### Finding a crystal with a given elastic constant C11 among crystals that contain bismuth

We searched 11 crystals that contain bismuth for one with an elastic constant C11 of 258.15 GPa, within 10.00 GPa. Each candidate was calculated in turn with PBEsol in VASP 6.6.1.

We list below the volume per atom of each candidate. The values come from earlier calculations.

| candidate | structure | volume per atom (Å³) |
|---|---|---|
| KSnBi | P6_3mc | 37.74 |
| GaBiSeO6 | P312 | 12.07 |
| BiO2 | fluorite | 13.47 |
| CsBiS2 | R-3m | 29.67 |
| Li6BiSb | R-3m | 17.71 |
| SrAl2Bi2 | P6_3/mmc | 31.57 |
| Rb3Bi | Fm-3m | 44.27 |
| Ni2BiAs | P-6m2 | 16.41 |
| Na3BiSe4 | I-43m | 25.66 |
| Na3Bi | Fm-3m | 27.33 |
| Al4Bi2SbAs | P-4m2 | 28.81 |

Among crystals that contain bismuth, a larger volume per atom mostly goes with a lower elastic constant C11, according to earlier results. This trend guided the search.

The first candidate is Na3Bi. Its elastic constant C11 is 23.73 GPa. The result falls short of the target. GaBiSeO6, with its smaller volume per atom of 12.07 Å³, gives 277.79 GPa. A linear estimate places the target near a volume per atom of 13.25 Å³. The closest remaining candidate is BiO2, with 13.47 Å³, which gives 262.64 GPa. The result lies within the tolerance. This crystal is the one sought for a target of 258.15 GPa, found after three runs.